Goal of this workflow: an onset of strong absorption of 1.397 eV (within 0.020 eV) for MoSi2 (P6_222), reached by adjusting the share of Si replaced by Ge. Each run is an r2SCAN (shifted to the HSE03 gap) calculation in VASP. The settings available for a run are 0, 33.3, 50 and 83.3 %, and nothing in between.

The first run, at 83.3 %, gives 1.117 eV. With the first run at the end of the range already too low, every remaining candidate lies on one side. The workflow picks 50 % and obtains 1.325 eV. Going by a straight line through the two latest results, the target should be at roughly 38 %. So we take 33.3 %, the nearest available, and obtain 1.385 eV. Since the value is within the tolerance, the workflow stops at this point.